## Target elastic constant C13 within crystals of space group P3m1

Among 8 crystals of space group P3m1, the search looks for an elastic constant C13 of 138.27 GPa, within 5.00 GPa. Each candidate is calculated in turn with r2SCAN in the unnamed plane-wave code. The table lists the volume per atom of every candidate, taken from earlier calculations.

```
candidate   volume per atom (Å³)
TaNbSi                      17.6
AlGa2AsP2                   21.2
Hg3TeSeS                    30.2
V2WCN2                       9.2
Pb6TeSe5                    37.1
Pt2RhIr                     14.7
MgCd3Se2S2                  26.4
TaNbMoP3                    15.4
```

The choice is guided by earlier results for crystals of space group P3m1: where the volume per atom is larger, the elastic constant C13 is mostly lower.

The first candidate is Hg3TeSeS. Its elastic constant C13 comes out at 33.47 GPa. Too low, so next is TaNbSi, with its smaller volume per atom (17.6 Å³). It comes out at 140.57 GPa. That matches the target of 138.27 GPa, so this is the crystal sought. The search ends after two runs.